For MnCdAsCl (R3m), the biaxial strain in the (10-10) plane is varied until the in-plane stress comes within 0.080 GPa of -0.359 GPa. All runs use PBE in VASP. The choice of setting is limited to -2, -1, +1 and +2 %.

The first run, at +2 %, gives 0.822 GPa. A value that is too high calls for a change of setting. It is known that more stretching needs more tensile stress. This points to -1 %. With -1 %, the value is -0.381 GPa. The result meets the target within the tolerance. No further runs are needed. Interpolation between the runs puts an exact value of -0.359 GPa at about -0.95 %.